The aim is to find the strain along [100] under uniaxial stress that gives TiWO4 (P2_1/c) a density of 7.371 g/cm³, within 0.005 g/cm³. This is worked out with a series of calculations using PBE in VASP 6.6.1. Only -2, -1, 0, +1 and +2 % are available as settings for the runs.

At 0 %, the first calculation comes out at 7.339 g/cm³. Physics gives a clear hint here, since stretching a crystal usually lowers its density. As the value so far is too low, the next step is -2 %, which yields 7.384 g/cm³. A linear estimate from the last two runs points to about -1.4 %. The nearest setting we can use is -1 %, and it gives 7.361 g/cm³. The target of 7.371 g/cm³ turns out to lie in a gap between two neighbouring settings, -2 % and -1 %. Neither result is within the tolerance, so no setting qualifies. The closer one is -1 %, with 7.361 g/cm³, and a straight-line estimate between them places the target at about -1.4 %.